**Finding the biaxial strain in the (0001) plane at which ZrVWC2 (R3m) reaches a given density**

The target is a density of 9.402 g/cm³ for ZrVWC2 (R3m), within 0.020 g/cm³, and the setting to find is the biaxial strain in the (0001) plane. The runs used PBEsol in VASP. The available settings for runs are -1.2, 0, +1.2 and +2.4 %, and no others.

I started at 0 %, which gives 9.690 g/cm³. The value so far is too high. Since stretching a crystal usually lowers its density, the next run was +1.2 %, which gave 9.542 g/cm³.

Drawing a straight line through the last two results puts the target near +2.3 %. I ran the nearest setting, +2.4 %, and got 9.394 g/cm³. That is close enough to 9.402 g/cm³, so no further runs are needed.